This search runs through 9 crystals that contain vanadium one by one. It stops at a Young's modulus of 47.5 GPa, within 10.0 GPa. All calculations use MACE-MPA-0 in MACE.

Earlier calculations supply the volume per atom for each candidate. The table below gives them.

```
candidate	structure	volume per atom (Å³)
Sc4VN5	R-3m	10.8
VCrS4	I-4	24.0
HfV5CN5	P3m1	9.6
Nb2V2MoC5	R-3m	10.3
VZn3	Cu3Au type	14.0
ZrVC2	P4/mmm	11.1
V3Ni8Mo	C2/m	11.7
VCo6Si6	P6/mmm	11.6
Zr5VN6	C2/m	11.8
```

Earlier results cover crystals that contain vanadium. In these, the Young's modulus is mostly lower where the volume per atom is larger. The search uses this as a guide.

Nb2V2MoC5 is calculated first. It gives 423.5 GPa. The value lies above the target. A candidate with a larger volume per atom is needed. VCrS4, at 24.0 Å³, gives 22.6 GPa. The value lies below the target. A candidate with a smaller volume per atom is needed. VZn3, at 14.0 Å³, gives 168.3 GPa. The target of 47.5 GPa was not reached. The results point to a volume per atom between 14.0 Å³ and 24.0 Å³ for the wanted crystal. This follows from the rule that guided the search. No untried candidate has a volume per atom in that window. The best result was 22.6 GPa, for VCrS4.